Among 11 crystals that contain iodine, one with a minimum direct gap of 1.860 eV is sought. The tolerance is 0.030 eV. Candidates are calculated one after the other with rev-vdW-DF2 in VASP. Earlier calculations supply the formation energy. The table gives it for every candidate.

```
candidate  structure  formation energy (eV/atom)
BiSbS2I2      Pmn2_1                      -0.596
SnPb3I8         P3m1                      -0.910
AsSI            Pnma                      -0.379
Ge3SnI8        P-6m2                      -0.557
CdPbI4          P2/m                      -0.889
Ge3I4Br2       P-3m1                      -0.696
SnPb2I6         P3m1                      -0.901
MgPbI4          R-3m                      -0.912
Ge3SnI8         P3m1                      -0.687
In2ICl          Amm2                      -0.809
Ga2PI            R3m                      -0.242
```

Earlier results cover crystals that contain iodine. In them, a smaller minimum direct gap usually accompanies a higher formation energy. That trend guides which candidate comes next. The first candidate is BiSbS2I2. Its minimum direct gap comes out at 1.611 eV. The value falls short. A lower formation energy should help. Ge3I4Br2 has -0.696 eV/atom and gives 1.283 eV. The value for Ge3I4Br2 lies further off than before. Other things besides the formation energy matter. The search proceeds. As the value is below the target, MgPbI4 is tried next, having a lower formation energy (-0.912 eV/atom). It yields 1.839 eV. That is the crystal looked for. No further candidates are needed.